Finding the biaxial strain in the (110) plane that gives Ta2Cd2O7 (Fd-3m) a chosen band gap

Using PBEsol in GPAW, we look for the biaxial strain in the (110) plane at which Ta2Cd2O7 (Fd-3m) reaches a band gap of 1.898 eV, allowing a deviation of 0.020 eV. The calculations can only be run at the following settings: 0, +1.5, +3 and +4.5 %.

The first run, at 0 %, gives 2.008 eV. Since the first run, made at the end of the range, gave a value that was too high, every setting that could lower it lies on the same side. We take +3 % next and find 1.724 eV. A straight line through the last two runs reaches the target at about +1.2 %. The nearest setting available is +1.5 %, which gives 1.886 eV. This is within the tolerance of the target, so the search ends here.